**Finding the biaxial strain in the (11-20) plane that gives K3Li3AsP (R3m) a chosen mean nearest-neighbour distance**

For K3Li3AsP (R3m), we look for the biaxial strain in the (11-20) plane at which the mean nearest-neighbour distance comes to 2.7231 Å, within 0.0020 Å. Each run is a calculation with PET-OMat-S+D3(BJ) in UPET. Calculations are available only at the following settings: -1.5, -0.75, 0, +0.75 and +1.5 %.

The search begins at 0 %, where the result is 2.7509 Å. The value so far is too high. Since stretching a crystal usually moves its atoms apart, the next setting should lie on the side this indicates, so we try -0.75 %. It gives 2.7367 Å. A straight line through the last two runs reaches the target at about -1.47 %. The nearest available setting is -1.5 %, which gives 2.7223 Å. The search therefore ends after three runs, since the result is within the tolerance.

To summarize, the table that follows gives each run in turn, in the order in which they were made.

| strain (%) | mean nearest-neighbour distance (Å) |
|---|---|
| 0 | 2.7509 |
| -0.75 | 2.7367 |
| -1.5 | 2.7223 |